Among 14 crystals that contain calcium, which one has a band gap of 1.075 eV, to within 0.200 eV? Each candidate is calculated in turn with SCAN, using GPAW. Each crystal structure was first relaxed with PBEsol, and the calculations were then performed on the relaxed structures.

For every candidate, the mean atomic mass is already known and is given in the following table.

```
candidate,structure,mean atomic mass (u)
Na2CaOF2,P4/mmm,23.34
Ca2PCl,R-3m,36.65
CaMg2Sb2,P-3m1,66.44
Ca2HN,R-3m,23.79
CaSe,rock salt,59.52
CaCd2Sb2,P-3m1,101.68
SrCaZr2O6,Amm2,40.61
CaMgC2O6,R-3,18.44
CaZrAl2O6,P4/mmm,28.13
SrCaTi2O6,Amm2,31.94
CaCO3,R-3c,20.02
CaCd2P2,P-3m1,65.37
CaZr2PbO6,Amm2,52.57
Ca2PBr,R-3m,47.76
```

Among crystals that contain calcium, a higher mean atomic mass has mostly gone with a smaller band gap in earlier results. This helps us decide which candidate to try. First, Ca2HN is calculated, giving a band gap of 2.277 eV. This is too high, so the next candidate should have a higher mean atomic mass: SrCaZr2O6, with 40.61 u. It gives 4.163 eV. This result for SrCaZr2O6 goes against the rule of thumb, moving away from the target. The mean atomic mass is evidently not the only factor, so the search goes on. Since the value is too high, we try CaCd2Sb2, whose mean atomic mass is higher at 101.68 u. The result is 0.261 eV. Too low. A lower mean atomic mass should help, so CaMg2Sb2 is next, with a mean atomic mass of 66.44 u. It gives 1.079 eV. This is the crystal we were looking for, so the search stops here.